This search looked for the pressure that gave BaSrO2 (P4/mmm) a minimum direct gap of 2.375 eV, within 0.020 eV. The minimum direct gap was calculated with PBE, using CP2K. The only settings at which runs could be carried out were 0, 3, 6 and 12 GPa.

I started at 12 GPa, which gave 1.908 eV. The value from the first run was too low, and that run had been made at one end of the range of settings. This left only settings on one side, and of these 3 GPa was run next, giving 2.253 eV.

The last two runs, joined by a straight line, pointed to about −0.2 GPa. Since the nearest available setting was 0 GPa, the run was made there. It gave 2.373 eV. This result was close enough to the target of 2.375 eV, and the search was stopped after three runs.